### Picking out one of the crystals that contain indium with a given mean nearest-neighbour distance

Which of these 16 crystals that contain indium has a mean nearest-neighbour distance of 2.443 Å, give or take 0.030 Å? We go through them one by one, computing the mean nearest-neighbour distance with PBEsol in SIESTA.

We already know the mean atomic mass of all the candidates:

| candidate | structure | mean atomic mass (u) |
|---|---|---|
| Li4InAu2Sn | R3m | 81.90 |
| In3As2P | Imm2 | 87.55 |
| GaIn5P6 | P3m1 | 69.14 |
| Li2InPb | Heusler | 83.97 |
| Sc2AlInN4 | C2/m | 35.97 |
| Sc4In3N7 | R3m | 44.45 |
| AlGaInSb3 | P3m1 | 96.13 |
| AlIn2SbP2 | Imm2 | 73.39 |
| In2SbAs | C222 | 106.58 |
| GaIn2P3 | P3m1 | 65.38 |
| InCuO | C2/c | 64.79 |
| In4Ag3 | I4/mmm | 111.84 |
| Al5In | P2/m | 41.62 |
| Ga4InSb3N2 | R3m | 78.70 |
| InSb | Pmmn | 118.29 |
| InSe | I4/mcm | 96.90 |

We lean on earlier results for crystals that contain indium here, which show that those with a higher mean atomic mass mostly also have a larger mean nearest-neighbour distance.

1. The first calculation is for InCuO, and the result is 2.001 Å.
2. The value is too low. The next choice is therefore AlGaInSb3, which has a higher mean atomic mass of 96.13 u, and its result is 2.696 Å.
3. The linear estimate from the last two results is a mean atomic mass of about 84.72 u. Of those left, Li2InPb is nearest, with 83.97 u, and it comes out at 2.974 Å.
4. The rule of thumb let us down with Li2InPb, whose result moved away from the target. The mean atomic mass is only part of the picture, and we continue. We're above the target, so we pick GaIn2P3, whose mean atomic mass of 65.38 u is lower. That gives 2.463 Å.

So the search stops here, since this crystal is the one we were after, found after four runs.